**Finding the strain along [100] under uniaxial stress at which AlInCu2Se4 (I-4) reaches a target uniaxial stress**

Target: a uniaxial stress of 0.7 GPa (tolerance 0.1 GPa) for AlInCu2Se4 (I-4), to be reached by adjusting the strain along [100] under uniaxial stress. Method PBEsol, code VASP. No settings other than -3, -1.5, +1.5 and +3 % can be run.

A first calculation at +3 % yields 1.4 GPa. The current value is too high. Since more stretching needs more tensile stress, the next run uses -1.5 %, which gives -0.6 GPa. From the last two runs, a linear estimate gives roughly +1.4 %. The closest setting that can be used is +1.5 %. It yields 0.7 GPa. That meets the target of 0.7 GPa. Search complete.

The table lists every run above in the order of execution.

| strain (%) | uniaxial stress (GPa) |
|---|---|
| 3 | 1.4 |
| -1.5 | -0.6 |
| 1.5 | 0.7 |